We look for an elastic constant C13 of 27.1 GPa, to within 3.0 GPa, among 11 crystals of space group R3m, calculating the candidates one by one with MACE-MPA-0 in MACE 0.3.16. Before starting, we gather the volumes per atom of the candidates from earlier calculations, as shown in the table below.

```
candidate    volume per atom (Å³)
Zr2CoAuSn2                 21.112
Ta2NbCo9                   12.188
GaCuO2                     12.601
Ti2CoCuSb2                 17.537
Si2GeSn2                   26.346
AlSbP2                     26.079
Li4ZnGaAg2                 15.706
MgCuO2                     11.979
Co2Cu4Pt                   12.472
SnPb4Te2Se3                31.680
BiSb7                      33.038
```

Within crystals of space group R3m, earlier results show the volumes per atom and elastic constants C13 mostly moving in opposite directions, with a larger volume per atom usually meaning a lower elastic constant C13. This is what guides our choice.

1. For the first candidate, Ta2NbCo9, the calculation gives 144.8 GPa.
2. To bring the result down, we choose BiSb7, whose volume per atom is larger at 33.038 Å³. The calculation gives 27.1 GPa.

With this result inside the tolerance, the search has found its crystal after two runs.